PBE+D3(BJ) calculations with VASP 6.6.1 locate the biaxial strain in the (0001) plane giving HfSeS (P3m1) a mean nearest-neighbour distance of 2.5823 Å (tolerance 0.0008 Å). The accessible settings are restricted to -1, -0.5, 0, +0.5 and +1 %.

The first run, at 0 %, gives 2.5788 Å. The result so far is too low. Given that stretching a crystal usually moves its atoms apart, +1 % is run next and yields 2.5865 Å. The linear estimate is about +0.45 %. Its nearest available setting, +0.5 %, returns 2.5826 Å. This is within tolerance, and the search ends.